Here, 10 crystals that contain aluminium are candidates, and the task is to find one whose volume per atom is 10.9 Å³, within 0.6 Å³. Volume per atom is calculated for each in turn with SevenNet-0+D3(BJ) in SevenNet.

For every candidate, the mean atomic mass is known in advance:

```
candidate     structure  mean atomic mass (u)
ScAlN2             R-3m                    25
AlGa2InSbAs3        R3m                    78
Al2GaAs3           P3m1                    58
Al2SbP            P-4m2                    52
Y3AlGaIn3N8          Cm                    51
La2TaAlO7          Cmmm                    54
LaAl2BiO6           R32                    50
AlInCu2O4          P2/m                    42
Al2HgS4          spinel                    55
LuAlO3           I4/mcm                    50
```

The choice is guided by earlier results for crystals that contain aluminium: those with a higher mean atomic mass mostly have a larger volume per atom.

Starting with Al2SbP, the volume per atom comes out as 24.0 Å³.

Since the result is too high, ScAlN2 is chosen for its lower mean atomic mass (25 u). It gives 9.8 Å³.

Too low. Next comes LaAl2BiO6, whose mean atomic mass is higher at 50 u, and it gives 10.8 Å³.

With the target of 10.9 Å³ met within the tolerance, this crystal is the one that was looked for.